**Matching a wanted mean nearest-neighbour distance in InP (wurtzite) by changing the strain along [0001] under uniaxial stress**

The question is at which strain along [0001] under uniaxial stress the mean nearest-neighbour distance of InP (wurtzite) reaches 2.5490 Å, within 0.0005 Å. I answer it with r2SCAN+D4 calculations in the unnamed code. I can run the calculations at -1, 0, +1 and +2 % and at no other settings.

I start at +1 % and get 2.5501 Å.
So far the value comes out too high. I choose −1 % next because stretching a crystal usually moves its atoms apart, and it gives 2.5438 Å.
The results at −1 % and +1 % lie on either side of the target, so 0 % is next. It gives 2.5474 Å.
Although 2.5490 Å falls between the results for the neighbouring settings 0 % and +1 %, neither of them comes within the tolerance, so the search ends without a match. Of the two, +1 % comes closest with 2.5501 Å, and interpolating linearly between them puts the target near +0.6 %.